# Search over strain along [010] under uniaxial stress for a set transverse strain in TaNbAsP (Pmm2)

This search looks for the strain along [010] under uniaxial stress giving TaNbAsP (Pmm2) a transverse strain of -0.311 %, with a tolerance of 0.060 %. Each run is a PBEsol calculation in GPAW 26.7.0. We can run at -1.6, -0.8, +0.8 and +1.6 % and at no other settings.

A first calculation at -0.8 % comes out at 0.297 %. Because a crystal that is stretched in one direction usually shrinks across it, and the current value is too high, +0.8 % is the setting to try next. It gives -0.288 %. This meets the target of -0.311 % to within the tolerance, and the search ends.